Here we have 15 films with (010) faces, and we look for one with an ionisation energy of 5.5 eV, within 0.1 eV. The ionisation energy is calculated for one candidate at a time with PBE in VASP 6.6.1.

From earlier calculations we already know the mean nearest-neighbour distance of each candidate. Here they are:

```
candidate          crystal structure    film  mean nearest-neighbour distance (Å)
MgZnO2(010)                   Pmc2_1  17.0 Å                                 1.96
MgSiSb2(010)                  Pna2_1   4.5 Å                                 2.59
SbAsTe2S(010)                   C2/m   6.1 Å                                 2.56
Ca4AsPI2(010)                   C2/m   6.5 Å                                 2.91
GaIn3Sb4(010)                     Cm   4.6 Å                                 2.75
ZnCdHg2S4(010)                    Cm  10.3 Å                                 2.43
MgZn2O3(010)                    Imm2  14.7 Å                                 1.96
SnS(010)                        Pnma   4.0 Å                                 2.56
Al2GaIn2P5(010)                   Cm   6.0 Å                                 2.40
Ca4TeCI2(010)                   C2/m   6.2 Å                                 2.65
ZrHf3O8(010)                    Immm   6.9 Å                                 2.00
AlGaIn2As4(010)                   Cm   8.4 Å                                 2.52
MgSn2O3(010)                  P2_1/m   4.0 Å                                 2.09
Bi2Sb2Te3Se3(010)                 Cm   6.3 Å                                 2.73
AlGaIn2N4(010)                    Cm   6.7 Å                                 1.94
```

We can use a trend seen in earlier results for films with (010) faces. Those with a larger mean nearest-neighbour distance mostly have a lower ionisation energy, which tells us where to look. Our first candidate, AlGaIn2As4(010), gives 5.0 eV. That is too low, so next we try a crystal with a smaller mean nearest-neighbour distance: Al2GaIn2P5(010), whose mean nearest-neighbour distance is 2.40 Å. It gives 5.5 eV. We have found our crystal, so the search is finished.